### Search over share of Ta replaced by V for a target lattice parameter b of Ta2O5 (Pmmn)

Calculations with r2SCAN+SOC in the unnamed code are used to find the share of Ta replaced by V at which the lattice parameter b of Ta2O5 (Pmmn) comes to 12.928 Å, within 0.020 Å. Only the settings 0, 6.25, 12.5 and 25 % are available for the runs.

A first run was made at 25 %, giving 12.693 Å.

The first run used an extreme setting and gave too low a value. The search can therefore proceed in one direction only, and 6.25 % is selected next. The result is 12.933 Å.

This agrees with the target of 12.928 Å within the tolerance. The search is therefore completed, after two runs.

By interpolation between the runs, a value of exactly 12.928 Å is expected at about 6.64 %.